### Picking out one of the crystals of three elements by its minimum direct gap

The task is to pick, from 13 crystals of three elements, one with a minimum direct gap of 9.4 eV, allowing 0.3 eV either way. The minimum direct gap of each candidate is calculated with HSE06@PBE in GPAW, one at a time. Keep in mind that a different method, PBEsol, was used to relax the crystal structures before these calculations were done. The mean atomic mass is already known for every candidate and is listed in the table below.

| candidate | mean atomic mass (u) |
|---|---|
| Rb2SiF6 (Fm-3m) | 35 |
| BiSeCl (Pnma) | 108 |
| Mg2HgS3 (P3m1) | 58 |
| Ca4Te3Se (P-4m2) | 78 |
| SnSiO4 (I-4) | 35 |
| SrCa2F6 (I4/mmm) | 31 |
| SnSiO4 (C2/c) | 35 |
| HfSnSe4 (I-4) | 102 |
| SiPbC2 (R3m) | 65 |
| Mg2SnO4 (Pbam) | 33 |
| NaAgBr2 (P4/mmm) | 73 |
| BaMoO4 (I4_1/a) | 50 |
| GaInP2 (Cm) | 62 |

Earlier results for crystals of three elements show that those with a higher mean atomic mass mostly have a smaller minimum direct gap. We used this to guide our choice of candidates.

We begin the search with SnSiO4 (C2/c) and obtain a minimum direct gap of 4.4 eV. Since we are below the target, we look for a lower mean atomic mass. For SrCa2F6 it is 31 u, and the result is 9.4 eV. That matches the target of 9.4 eV, and so this crystal is the one sought. The search took two runs in total.